# The biaxial strain in the (001) plane that gives ZnAg (CsCl type) a chosen in-plane stress

The task is to find a biaxial strain in the (001) plane for ZnAg (CsCl type). At that biaxial strain in the (001) plane, the in-plane stress should be 0.351 GPa, within 0.050 GPa. Calculations with PET-OMAD-S in UPET answer this. The settings at which a calculation may be performed are restricted to -2, -1, +1 and +2 %.

The first result is 0.768 GPa. It comes from the run at +2 %. So far the result was too high. It is known that more stretching needs more tensile stress. That pointed to -1 % as the next setting. The run gave -0.181 GPa. The last two runs give a straight line. That line hits the target at roughly +0.7 %. So the next run is at +1 %. It yields 0.326 GPa. The target is 0.351 GPa, and this is within the tolerance. We stop here.